### Choice of biaxial strain in the (001) plane for a target density of states near the Fermi level of Sc6AlHgC2 (P4/mmm)

The density of states near the Fermi level of Sc6AlHgC2 (P4/mmm) should reach 0.634 states/eV per atom, within 0.005 states/eV per atom. The biaxial strain in the (001) plane needed for this is found by PBEsol calculations in GPAW. Only the settings -2.25, -1.5, -0.75 and 0 % are accessible to the calculations.

We start at 0 % and obtain 0.735 states/eV per atom. With the value of the first run too high at the extreme setting, the search can proceed in one direction only. It continues with −1.5 %, giving 0.662 states/eV per atom. A straight line through the two latest results meets the target near −2.08 %, so −2.25 % is run next. It gives 0.632 states/eV per atom. The result meets the target of 0.634 states/eV per atom within tolerance, so the search stops here, after three runs.